Which of the crystals of space group P-6m2 that contain copper has the wanted longitudinal speed of sound

Here the candidates are 11 crystals of space group P-6m2 that contain copper, and the target is a longitudinal speed of sound of 4.86 km/s within 0.04 km/s. We compute it with EAM in LAMMPS 22 Jul 2025 for one crystal at a time. The volume per atom of every candidate is already known from previous calculations. The values are collected here:

```
candidate	volume per atom (Å³)
Co2CuAg	13.020
Co3Cu	11.290
Co3Cu5	12.788
CoCu3	11.753
Co5Cu3	11.437
CoCu2Ag	13.318
Co2NiCu	11.266
CoCuAg2	14.578
Cu7Au	12.588
NiCu6Pt	11.659
Al3Cu5	14.531
```

Previous results for crystals of space group P-6m2 that contain copper indicate that the longitudinal speed of sound is mostly lower when the volume per atom is larger. That helps us choose among the candidates. Starting with CoCuAg2, we find a longitudinal speed of sound of 4.34 km/s. With the value too low, the next choice is CoCu2Ag, which has a smaller volume per atom of 13.318 Å³ and gives 4.21 km/s. Against the expected trend, CoCu2Ag takes us further from the target. The volume per atom alone does not decide the outcome, and we go on. As the value falls short of the target, the next candidate is chosen with a smaller volume per atom. This is CoCu3 (11.753 Å³), which yields 4.87 km/s. The search ends here, since this is the crystal we wanted.